We want the pressure at which Sc3AlGa2N6 (Cm) has a lattice parameter a of 11.0700 Å, to within 0.0400 Å. The runs below use PBE in the unnamed code. For this question, the choice is limited to 0, 4, 8, 12 and 16 GPa, since those are the only settings at which runs are possible.

A first calculation at 4 GPa returns 11.3686 Å. At this point the result is too high. It is known that pressure usually shortens the lattice parameters. Following that, the next run uses 8 GPa, and the value there is 11.2134 Å. A straight line through the last two runs reaches the target at about 11.7 GPa. The nearest available setting is 12 GPa, which gives 11.0908 Å. This falls inside the tolerance, so no further runs are needed. In total the search took three runs.